Calculations with MACE-MPA-0 in MACE 0.3.16 are used to determine the biaxial strain in the (001) plane at which the mean nearest-neighbour distance of Pb8SeS7 (P2/m) equals 3.004 Å, within 0.001 Å. It is assumed that runs are possible at -1.5, -0.75, 0, +0.75 and +1.5 % and at no other settings.

First, the calculation is carried out at 0 %. The result is 3.011 Å. The next setting is fixed by the observation that stretching a crystal usually moves its atoms apart. As the present value is too high, the run is made at -1.5 %. It gives 2.998 Å. Drawing a straight line through the two most recent results places the target at about -0.81 %. The calculation is carried out at -0.75 %, the setting closest to this, giving 3.004 Å. This value is accepted, as it lies within the tolerance of the target.